Which of 9 crystals of three elements comes to a mean nearest-neighbour distance of 2.56 Å, within 0.04 Å, is found by calculating the candidates one after another with LDA in GPAW 26.7.0.

The mean atomic mass of every candidate is already known and is listed in the table below.

| candidate | structure | mean atomic mass (u) |
|---|---|---|
| ZnAl2Se4 | I-4 | 62.2 |
| LuZrHf2 | Pmm2 | 155.8 |
| ScGaN2 | R-3m | 35.7 |
| Li2GaIr | F-43m | 69.0 |
| TaCu3S4 | P-43m | 62.5 |
| BiTeCl | P6_3mc | 124.0 |
| HfTiO4 | P-42_1m | 48.4 |
| TiTaN2 | P4/mmm | 64.2 |
| MoSiC2 | P6_3mc | 37.0 |

In earlier results for crystals of three elements, the mean atomic mass and the mean nearest-neighbour distance have mostly risen together, so that a higher mean atomic mass meant a larger mean nearest-neighbour distance. The search follows this trend. Starting with ScGaN2, we find a mean nearest-neighbour distance of 2.15 Å. Too low, so we move to a higher mean atomic mass. The choice is Li2GaIr, whose mean atomic mass is 69.0 u, and its result is 2.54 Å. This is close enough to the target of 2.56 Å, so this crystal is the one the search was looking for, found after two runs.